To identify, among 14 crystals that contain tin, a crystal with a maximum zone-centre phonon frequency without LO shift of 858.2 cm⁻¹ to within 20.0 cm⁻¹, GFN1-xTB calculations in tblite are carried out for one candidate after another.

Previous calculations provide the mean nearest-neighbour distance for all of the candidates. These values are given below.

```
candidate,mean nearest-neighbour distance (Å)
Si3Ge5Sn2 (Imm2),2.47
SiGe8Sn (Cm),2.49
SiGe2Sn (Pmm2),2.51
Si3Sn5 (R3m),2.60
Si7SnC8 (P3m1),1.94
Si5Sn2Pb (Cm),2.50
Si3Sn (Pmn2_1),2.43
Si4SnC5 (I-4m2),1.94
Si2GeSn5 (Cm),2.63
Si3Sn (Pm),2.43
SiSn (zinc blende),2.61
Si7Sn3 (R3m),2.45
SiGeSn2 (Pm),2.52
Si3Ge2SnC2 (Cm),2.08
```

Among crystals that contain tin, a larger mean nearest-neighbour distance has generally gone together with a lower maximum zone-centre phonon frequency without LO shift in earlier results. The search makes use of this. The first candidate is Si7Sn3, whose maximum zone-centre phonon frequency without LO shift comes out at 459.0 cm⁻¹. To raise the result, a candidate with a smaller mean nearest-neighbour distance is needed, and Si7SnC8 (1.94 Å) is calculated next, giving 870.2 cm⁻¹. This is the crystal that was looked for, and no further candidates need be examined.